**Screening crystals that contain fluorine for a target minimum direct gap**

Out of 16 crystals that contain fluorine, I want one whose minimum direct gap comes to 1.0 eV within 0.2 eV. The calculations use HSE06@PBE in GPAW, and I do them for one candidate at a time. I did not relax the structures in this step. They had been relaxed with PBE beforehand. I start from the mean atomic mass, which is available for all candidates:

```
candidate            mean atomic mass (u)
CsPbIF2 (Pmmm)                      101.0
KNaF2 (R-3m)                         25.0
K2SnF6 (P-3m1)                       34.5
MgF2 (fluorite)                      20.8
K3CO3F (R-3c)                        24.5
PbF2 (fluorite)                      81.7
Sr3HfF10 (Pmmm)                      45.1
K4LiInF8 (C2/m)                      30.7
RbKGeF6 (P3m1)                       34.6
RbHg2BO3F2 (R32)                     64.8
Zn3CdF8 (Pm-3m)                      38.4
Ba2Cd2BiAsF2 (P4mm)                 102.7
Cs2NaYF6 (Fm-3m)                     49.2
CaMgF4 (P4/mmm)                      23.4
Cs2NaInF6 (Fm-3m)                    51.8
CaIF (P6_3/mmc)                      62.0
```

Earlier results for crystals that contain fluorine show that those with a higher mean atomic mass mostly have a smaller minimum direct gap. This relation guides the choice among the candidates.

1. The first calculation, for Cs2NaYF6, gives a minimum direct gap of 9.0 eV.
2. Above the target, so next comes Ba2Cd2BiAsF2, whose mean atomic mass is higher at 102.7 u. It gives 1.1 eV.

That is within tolerance of the target, so this is the crystal the search was for.